The aim is to find the pressure at which LaAgO2 (P6_3/mmc) has a volume per atom of 18.0 Å³ to within 0.2 Å³, using SevenNet-l3i5 in SevenNet. We can carry out calculations at 0, 5, 10 and 20 GPa, and at no other settings.

The first run, at 20 GPa, gives 16.8 Å³.

The value so far is too low. Since pressure lowers the volume per atom, the next run uses 5 GPa, which gives 18.9 Å³.

The last two points, joined by a straight line, meet the target at about 11.4 GPa. We used 10 GPa, the nearest setting, which gives 18.1 Å³.

That is within the tolerance of the target, so the search stops here.